**The electron affinity of films that contain oxygen and the search for a wanted value**

Which of 13 films that contain oxygen has an electron affinity of 5.33 eV, within 0.20 eV? Calculations with HSE06 in VASP 6.6.1 answer this, one candidate at a time. The crystal structures used here had been relaxed beforehand with r2SCAN. As a starting point, the following table lists the band gap for each candidate, as known from earlier calculations.

| candidate | crystal structure | film | band gap (eV) |
|---|---|---|---|
| LaVO4(110) | I4_1/amd | 10.5 Å | 4.414 |
| KTcO4(001) | I4_1/a | 12.6 Å | 4.778 |
| Sc2O3(0001) | R-3c | 4.8 Å | 3.544 |
| SrBi2O6(11-20) | P-31m | 5.6 Å | 2.420 |
| MgO(11-20) | wurtzite | 6.6 Å | 4.559 |
| MnSeO3(100) | Pnma | 9.0 Å | 3.673 |
| ScAsO4(110) | I4_1/amd | 4.8 Å | 5.211 |
| V2O5(010) | Pmmn | 17.5 Å | 2.385 |
| ScTaO4(100) | I-4m2 | 3.9 Å | 5.809 |
| ThTi2O6(010) | C2/m | 7.6 Å | 4.754 |
| Ag2O(111) | Pn-3m | 8.1 Å | 1.527 |
| PbO2(110) | rutile | 7.1 Å | 1.339 |
| NiAsO4(110) | I4_1md | 13.2 Å | 1.269 |

Earlier results for films that contain oxygen show that those with a larger band gap mostly have a smaller electron affinity. This guides the choice among the candidates.

The first candidate is LaVO4(110), whose electron affinity comes out as 3.74 eV.

Since the result falls short of the target, we turn to a smaller band gap and take Sc2O3(0001), with 3.544 eV, which gives 1.26 eV.

The result for Sc2O3(0001) departs from the target, against the rule of thumb, which makes clear that the band gap is not all that counts. The search proceeds nonetheless. As the last result is too low, we move to NiAsO4(110), whose band gap is smaller at 1.269 eV, and obtain 7.34 eV.

Taking the last two results as lying on a straight line, one expects the target near a band gap of 2.021 eV. We therefore calculate V2O5(010), whose band gap of 2.385 eV is the closest left, and obtain 5.23 eV.

That agrees with 5.33 eV within the tolerance, so this crystal is the one we were looking for.